# A target Young's modulus among crystals of space group Fm-3m

The candidates are 12 crystals of space group Fm-3m. The goal is a Young's modulus of 275 GPa, within 8 GPa. Each candidate is calculated separately with r2SCAN in the unnamed plane-wave code. Earlier calculations give the formation energy for every candidate. They are listed below.

| candidate | formation energy (eV/atom) |
|---|---|
| MgMnF6 | −3.113 |
| CoPt7 | −0.089 |
| Sr2MgReO6 | −2.724 |
| BaLaTi2O6 | −3.474 |
| Ba2AlOsS6 | −1.168 |
| Ba2NbRuO6 | −2.691 |
| BaMnF6 | −3.289 |
| KLaHf2O6 | −3.450 |
| BaCaTi2O6 | −3.374 |
| KLaSn2O6 | −2.284 |
| LiRePb2O6 | −1.645 |
| KLaTi2O6 | −3.303 |

For crystals of space group Fm-3m, earlier results show a trend. Where the formation energy is higher, the Young's modulus is mostly lower. The choice of candidates follows this trend.

The first calculation is for KLaHf2O6. The Young's modulus is 259 GPa.

This result is too low. The next candidate therefore has a lower formation energy. It is BaLaTi2O6, with a formation energy of −3.474 eV/atom. Its result is 271 GPa.

This is the crystal the search was looking for. It was found after two runs.